Finding the strain along [001] under uniaxial stress that gives Al2AuBi2 (C2/c) a target transverse strain

We want to find the strain along [001] under uniaxial stress at which Al2AuBi2 (C2/c) has a transverse strain of -0.38 %, to within 0.04 %, using MACE-MPA-0 in MACE. Because runs can only be done at -1, -0.5, +0.5 and +1 %, the question has to be settled at one of these settings.

Starting from +0.5 %, the result is -0.20 %. Our current value is too high. Physics points the way here: a crystal that is stretched in one direction usually shrinks across it. Following that, we moved to +1 % and obtained -0.40 %. This lies within the tolerance of the target, so the search ends here, after two runs. An interpolation between the runs places the exact value of -0.38 % at about +0.950 %.